## Pressure needed to reach a target lattice parameter a in GaInTe2 (I222)

The task is to find the pressure at which GaInTe2 (I222) has a lattice parameter a of 6.97 Å, to within 0.01 Å. The calculations use MACE-MPA-0 in MACE 0.3.16. Calculations are available only at the following settings: 0, 1, 2, 3 and 4 GPa.

Run one is made at 0 GPa. It gives 7.06 Å.

Because pressure usually shortens the lattice parameters, a result that is too high tells us which side to search on. The next run uses 1 GPa and gives 7.03 Å.

From the last two runs, a linear estimate places the target at roughly 3.0 GPa. The next run is at 3 GPa, the closest available setting, and yields 6.99 Å.

A straight line through the last two runs reaches the target at about 4.0 GPa. The nearest available setting is 4 GPa, which gives 6.97 Å.

That result is close enough to the target of 6.97 Å, and no further runs are needed.

For reference, the runs described in this section are listed below in the order they were performed.

```
pressure (GPa),a (Å)
0,7.06
1,7.03
3,6.99
4,6.97
```